# Density of Ag (bcc) as a function of pressure

This search looks for the pressure at which the density of Ag (bcc) comes to 10.52 g/cm³, to within 0.04 g/cm³. r2SCAN calculations, run in GPAW. We can compute at 0, 2.5, 5, 7.5 and 10 GPa, and at no setting in between.

The first calculation, at 0 GPa, returns 10.26 g/cm³. Current result: too low. Because pressure raises the density, 5 GPa is the setting to try next. The run gives 10.72 g/cm³.

A straight line through the last two runs reaches the target near 2.8 GPa. Nearest available setting 2.5 GPa gives 10.50 g/cm³. This result is close enough to 10.52 g/cm³, and the search ends.